**Matching a set defect formation energy within point defects in crystals that contain gallium**

Using PBE in VASP, the defect formation energy is calculated candidate by candidate until one of the 11 point defects in crystals that contain gallium comes within 0.3 eV of 10.0 eV.

Each candidate's outward shift of the neighbours comes from earlier calculations and is shown in the following table.

<table>
<tr><th>candidate</th><th>crystal structure</th><th>defect</th><th>mean outward shift of neighbours (Å)</th></tr>
<tr><td>Al3Ga2InAs6</td><td>Cm</td><td>In-on-Al antisite (site 3 of 3), cell of 24 atoms</td><td>0.1</td></tr>
<tr><td>MgAlGaO4</td><td>Imma</td><td>Ga vacancy, cell of 27 atoms</td><td>0.2</td></tr>
<tr><td>Ga3NO3</td><td>R-3m</td><td>Ga vacancy (next to 6 O), cell of 27 atoms</td><td>0.2</td></tr>
<tr><td>Al4GaInN6</td><td>P3m1</td><td>N vacancy (site 1 of 6), cell of 35 atoms</td><td>0.0</td></tr>
<tr><td>GaAlN2</td><td>P3m1</td><td>Al vacancy, cell of 35 atoms</td><td>0.2</td></tr>
<tr><td>GaInN2</td><td>P-4m2</td><td>In vacancy, cell of 31 atoms</td><td>0.1</td></tr>
<tr><td>Ga6AsP5</td><td>Pmm2</td><td>P vacancy (site 1 of 3), cell of 23 atoms</td><td>-0.2</td></tr>
<tr><td>Ga2PN</td><td>P3m1</td><td>P vacancy (site 1 of 3), cell of 35 atoms</td><td>-0.3</td></tr>
<tr><td>Al5GaN6</td><td>P31m</td><td>Ga-on-N antisite (site 1 of 3), cell of 36 atoms</td><td>0.3</td></tr>
<tr><td>ScAlGa2O6</td><td>R3</td><td>Al-on-Sc antisite, cell of 40 atoms</td><td>-0.1</td></tr>
<tr><td>AlGaSbP</td><td>Pmm2</td><td>Sb vacancy, cell of 31 atoms</td><td>-0.4</td></tr>
</table>

The choice of candidates follows a pattern seen in earlier results for point defects in crystals that contain gallium: a larger outward shift of the neighbours mostly comes with a higher defect formation energy.

First in line is the Ga vacancy in MgAlGaO4, with a defect formation energy of 8.7 eV.

The result falls short of the target. Moving to a larger outward shift of the neighbours, the next candidate is the Ga-on-N antisite in Al5GaN6 (0.3 Å), which gives 9.8 eV.

The search ends here, since this crystal meets the target of 10.0 eV.